Target: a mean nearest-neighbour distance of 2.54 Å ± 0.01 Å for Cu2Ir (CdI2 type), by adjusting the biaxial strain in the (0001) plane. Calculations: PBE, CP2K. The calculations can be run at -4.5, -3, -1.5 and 0 % and at no other settings.

We start at 0 % and obtain 2.60 Å.

The value so far is too high. Since stretching a crystal usually moves its atoms apart, the next setting is −1.5 %, which gives 2.59 Å.

The direction was right, the step too short. At −4.5 %, further on, the result is 2.54 Å.

This meets the target of 2.54 Å within tolerance, and the search ends after three runs in total.